The biaxial strain in the (0001) plane at which MgZnNF (P-6m2) reaches a given band gap

This part of the data set asks at which biaxial strain in the (0001) plane the band gap of MgZnNF (P-6m2) reaches 1.012 eV, within 0.008 eV. The answer comes from calculations with HSE06 in VASP 6.6.1. All crystal structures in this set come from an earlier relaxation with PBEsol. The settings covered by the runs are -3, -2, -1 and 0 %. No other settings can be checked with this data.

Starting at 0 %, the calculation gives 1.060 eV.

The first run used a setting at one end of the available range, and its value came out too high. Only settings on one side of it remain, so the next run uses -2 %. It gives 0.957 eV.

Drawing a straight line through the last two results puts the target near -0.9 %. The closest setting that can be used is -1 %, and it gives 1.014 eV.

That meets the target: at -1 %, the result is 1.014 eV. The search took three runs.

For reference, every run mentioned so far is collected in the following table in the order it was carried out.

| strain (%) | band gap (eV) |
|---|---|
| 0 | 1.060 |
| -2 | 0.957 |
| -1 | 1.014 |